To establish the biaxial strain in the (100) plane that gives B3PN2 (I-4m2) a volume per atom of 8.047 Å³, within 0.030 Å³, a series of GFN1-xTB calculations is run in tblite 0.8.0. Calculations are available only at -2, -1, 0, +1 and +2 %.

A first calculation at 0 % yields 7.797 Å³. Stretching a crystal usually gives it more volume, as is known. As the value so far is too low, the search continues with +2 %, which produces 8.063 Å³. The value is thus close enough to the target of 8.047 Å³, and the search concludes. Interpolated between the calculated points, exactly 8.047 Å³ would be attained at about +1.88 %.